**Finding the biaxial strain in the (111) plane that gives Pd (fcc) the wanted in-plane stress**

The question is at which biaxial strain in the (111) plane the in-plane stress of Pd (fcc) reaches 3.5 GPa, within 0.4 GPa. I answered it with r2SCAN calculations in VASP. The runs are limited to -1.5, -0.75, +0.75 and +1.5 %.

Starting at -1.5 %, I got -4.2 GPa. Right now the value is too low. Since more stretching needs more tensile stress, I moved to +0.75 %. The value there is 1.8 GPa. The linear estimate from the last two runs is about +1.39 %. I used +1.5 %, the closest setting, and got 3.4 GPa. This hits the target: +1.5 % gives 3.4 GPa.